## Setting the mean nearest-neighbour distance of CdTe (zinc blende) through the choice of biaxial strain in the (001) plane

The aim is the biaxial strain in the (001) plane that brings the mean nearest-neighbour distance of CdTe (zinc blende) to 2.8230 Å, within 0.0010 Å. Calculations with PBEsol in CP2K 2026.2 answer this. The accessible settings are limited to -2, -1, 0, +1 and +2 %.

We start at +2 %, which gives 2.8422 Å.

As stretching a crystal usually moves its atoms apart and the result so far is too high, the search moves to 0 %, giving 2.8294 Å.

A linear estimate from the last two runs puts the target at about -1.0 %. The nearest setting available is -1 %, which gives 2.8232 Å.

This lies within tolerance, so the search stops after three runs.